## Determination of the biaxial strain in the (100) plane required for a target minimum direct gap in TaPb2BiO6 (Amm2)

The biaxial strain in the (100) plane at which the minimum direct gap of TaPb2BiO6 (Amm2) reaches 1.965 eV, within 0.030 eV, was determined from PBEsol calculations performed with SIESTA. Only the settings -3, -1.5, 0, +1.5 and +3 % could be sampled in the calculations.

The search was started at 0 %, where 1.827 eV was found. The first result is below the target, so a second point at -3 % was calculated to find the direction of change. A value of 1.395 eV was obtained. A straight line through the last two runs reaches the target at about +1.0 %. The nearest available setting, +1.5 %, gave 1.978 eV. The deviation from the target of 1.965 eV is smaller than the tolerance, and the search was stopped at this point.